### Reaching a wanted band gap in Zn2SiGeP4 (Pc) by adjusting the biaxial strain in the (010) plane

Using PBEsol in VASP, we search for the biaxial strain in the (010) plane at which the band gap of Zn2SiGeP4 (Pc) equals 0.786 eV to within 0.010 eV. The only settings at which we can run the calculation are 0, +1.2, +2.4 and +3.6 %.

Our first run is made at 0 % and returns 0.962 eV.
A value that is too high at an end of the range tells us which way to go, since settings exist on one side only. The next step is +1.2 %, and this run gives 0.908 eV.
The straight line through the two most recent runs crosses the target at about +3.9 %. Taking the closest available setting, +3.6 %, we find 0.668 eV.
A straight line through the last two runs reaches the target at about +2.4 %. The nearest available setting is +2.4 %, which gives 0.787 eV.
With 0.787 eV at +2.4 %, the target of 0.786 eV is reached, and the search ends after four runs.

To summarise the procedure, the table lists every run described so far, in the sequence in which it was performed.

| strain (%) | band gap (eV) |
|---|---|
| 0 | 0.962 |
| 1.2 | 0.908 |
| 3.6 | 0.668 |
| 2.4 | 0.787 |